My aim is a crystal among 12 films with (110) faces with an electron affinity of 4.25 eV, give or take 0.10 eV. I run PBE+D3 calculations in VASP for one candidate after another. All structures were relaxed beforehand with PBE, and I kept them fixed for the calculations reported here.

Before choosing, I collected the band gap of each candidate from earlier calculations, as shown in the following table.

\begin{tabular}{lrrr}
\hline
candidate & crystal structure & film & band gap (eV) \\
\hline
SiCO4(110) & C222\_1 & 4.5 Å & 6.338 \\
MgZnO2(110) & P4/mmm & 8.6 Å & 1.177 \\
InSb(110) & zinc blende & 7.0 Å & 0.327 \\
RbKCl2(110) & P4/mmm & 19.7 Å & 4.764 \\
SiO2(110) & C222\_1 & 13.1 Å & 1.584 \\
CdO(110) & zinc blende & 10.9 Å & 0.484 \\
CuBr(110) & zinc blende & 12.1 Å & 1.162 \\
NaS2(110) & I-42d & 6.9 Å & 1.992 \\
CuInS2(110) & I-42d & 9.9 Å & 0.608 \\
SiC(110) & zinc blende & 10.8 Å, H-capped & 1.816 \\
GaCuSe2(110) & I-42d & 8.0 Å & 0.990 \\
InCuSe2(110) & I-42d & 8.3 Å & 0.612 \\
\hline
\end{tabular}

Earlier results for films with (110) faces indicate that the electron affinity tends to be smaller when the band gap is larger, so I chose candidates with this in mind.

1. First I calculated SiCO4(110), and the electron affinity is 2.22 eV.
2. Since the result is too low, I moved to NaS2(110), whose band gap is smaller at 1.992 eV. The result is 3.34 eV.
3. The value is below the target. I therefore chose CuInS2(110), with its smaller band gap of 0.608 eV, and got 4.48 eV.
4. A straight line through the last two results puts the target at a band gap of about 0.887 eV. Of the remaining candidates, GaCuSe2(110) comes nearest (0.990 eV), and it gives 4.16 eV.

With this result, I have found the crystal I was looking for, after four runs.